**Biaxial strain in the (11-20) plane needed for MgCdSn2O6 (R3) to reach a target strain normal to the plane**

The task was to find the biaxial strain in the (11-20) plane at which the strain normal to the plane of MgCdSn2O6 (R3) reached -0.62 %, within 0.10 %. This was determined with PBE calculations in VASP. Only the settings -1.5, -0.75, +0.75 and +1.5 % were available for runs.

The first run, at -1.5 %, gave 1.13 %.

Because a crystal that is stretched in a plane usually gets thinner across it, and because the value so far was too high, the search continued with -0.75 %. This run gave 0.57 %.

By linear estimate from the two latest runs, the target lay near +0.84 %. The next run used +0.75 % and gave -0.56 %.

This was within the tolerance, and the search ended after three runs.